Problem: find the biaxial strain in the (0001) plane for which the density of AlGaAsP (P3m1) is 3.927 g/cm³, within 0.006 g/cm³. Method: calculations with LDA, carried out in GPAW. We are restricted to runs at -1, -0.5, 0, +0.5 and +1 %.

The first run, at 0 %, gives 3.973 g/cm³. It is known that stretching a crystal usually lowers its density. Since the value so far is too high, this points the search toward +0.5 %, and that setting gives 3.943 g/cm³.

The linear estimate from the last two runs is about +0.77 %. The closest setting we can use is +1 %, and there the result is 3.913 g/cm³. The settings +0.5 % and +1 % are neighbours, and the target of 3.927 g/cm³ lies between their results, but neither result is within the tolerance. The closer of the two is +1 %, with 3.913 g/cm³. A straight line between the two results reaches the target at about +0.77 %.